The task is to find the strain along [100] under uniaxial stress at which the volume per atom of PbSe (Cmcm) reaches 28.708 Å³, within 0.020 Å³. This is answered by calculations with rev-vdW-DF2 in Quantum ESPRESSO. Only the settings -1.2, 0, +1.2 and +2.4 % are available for the runs.

The search begins at +1.2 %, where the result is 28.874 Å³.

The current value is too high. It is known that stretching a crystal usually gives it more volume, so the search continues with 0 %, which yields 28.721 Å³.

This is within the tolerance, and the search ends here.